## Selection from crystals of space group C2 by band gap

The band gap was to come to 3.9 eV, within 0.2 eV, for one of 12 crystals of space group C2. The candidates were calculated singly with PBE0 in VASP. Before these calculations, the structures had been relaxed with PBEsol.

The mean atomic mass of each candidate was already known and is listed below.

\begin{tabular}{lr}
\hline
candidate & mean atomic mass (u) \\
\hline
SiO2 & 20.03 \\
ScAlSi2O7 & 21.83 \\
Al6Sb2AsP3 & 47.77 \\
ScInSi2O7 & 29.81 \\
Li2TaNbO6 & 38.37 \\
TiGe2O6 & 32.12 \\
ScGaSi2O7 & 25.71 \\
CsRbSnI3Br3 & 106.39 \\
YScSi2O7 & 27.46 \\
SiGe2S6 & 40.63 \\
BaTi2O5 & 39.13 \\
BaSrC4S4N4 & 32.66 \\
\hline
\end{tabular}

The choice was guided by earlier results for crystals of space group C2, in which a higher mean atomic mass mostly went with a smaller band gap.

CsRbSnI3Br3 came first and gave a band gap of 1.9 eV. The result was too low. Next came Al6Sb2AsP3, with a lower mean atomic mass of 47.77 u, which gave 2.3 eV. This was too low, so a crystal with a lower mean atomic mass came next: TiGe2O6, whose mean atomic mass was 32.12 u. It gave 6.8 eV. By a straight line through the last two points, the target lay at a mean atomic mass of about 42.21 u. Among the remaining candidates SiGe2S6 was nearest (40.63 u) and gave 3.4 eV. From the last two results, a linear estimate placed the target near a mean atomic mass of 39.38 u. The candidate closest to this, BaTi2O5 with 39.13 u, gave 4.3 eV. Search stopped after five runs. The results and the guiding rule placed the mean atomic mass of the wanted crystal between 39.13 u and 40.63 u. No candidate left untried had a mean atomic mass in that interval. Closest result: BaTi2O5, with 4.3 eV.